I wanted to find the biaxial strain in the (001) plane at which VW (Cmmm) has a Fermi velocity of 5.569 ×10⁵ m/s, give or take 0.030 ×10⁵ m/s, and used PBE in FLEUR MaX-R8.1 to get there. Runs are only possible at -4.5, -3, -1.5 and 0 %, so I'll stick to those.

At −3 % the first calculation gives 5.171 ×10⁵ m/s. The value is below the target, and with a single point I can't tell the direction, so I tried −1.5 % next, which gives 4.925 ×10⁵ m/s.

A straight line through the last two runs reaches the target at about −5.4 %. The nearest setting I can use is −4.5 %, which gives 5.572 ×10⁵ m/s. This is close enough to 5.569 ×10⁵ m/s, so no further runs were needed.

Here are all the runs I just described, in the order I made them:

| strain (%) | mean Fermi velocity (×10⁵ m/s) |
|---|---|
| −3 | 5.171 |
| −1.5 | 4.925 |
| −4.5 | 5.572 |